The question is at which biaxial strain in the (001) plane the mean nearest-neighbour distance of Ba2SmCu3O7 (Pmmm) reaches 2.1058 Å, within 0.0020 Å. Calculations with PBEsol in the unnamed plane-wave code answer it. Calculations can be performed at -1.2, 0, +1.2 and +2.4 % and at no other setting.

The first setting is 0 %. It yields 2.0729 Å. Status: the value is too low. Known relation: stretching a crystal usually moves its atoms apart. Next setting: +2.4 %. Result: 2.1060 Å. The condition is fulfilled. No further runs are needed. The exact target of 2.1058 Å corresponds to about +2.39 %. This follows from interpolation between runs.